Selecting among crystals of space group Immm that contain oxygen by density

Which of the 8 crystals of space group Immm that contain oxygen has a density of 5.259 g/cm³? A result within 0.200 g/cm³ is accepted, and the density is obtained for each candidate separately from HSE06 calculations in VASP 6.6.1. The mean atomic mass of each candidate is already known and is listed below.

| candidate | mean atomic mass (u) |
|---|---|
| Ti3SnO8 | 32.53 |
| HfPb3O8 | 77.34 |
| ZrSn3O8 | 47.95 |
| Hf3PbO8 | 72.56 |
| AlO | 21.49 |
| GaO | 42.86 |
| Zr3SnO8 | 43.36 |
| TiSn3O8 | 44.33 |

The selection is guided by earlier results for crystals of space group Immm that contain oxygen, in which a higher mean atomic mass mostly accompanies a higher density.

1. For ZrSn3O8, taken first, the density comes out as 6.491 g/cm³.
2. As the result is too high, Ti3SnO8 is taken next, its mean atomic mass of 32.53 u being lower. The calculation gives 5.021 g/cm³.
3. A value below the target calls for a crystal with a higher mean atomic mass. The choice falls on GaO (42.86 u), which yields 5.259 g/cm³.

This result is within the tolerance of the target, so the search among the crystals is complete.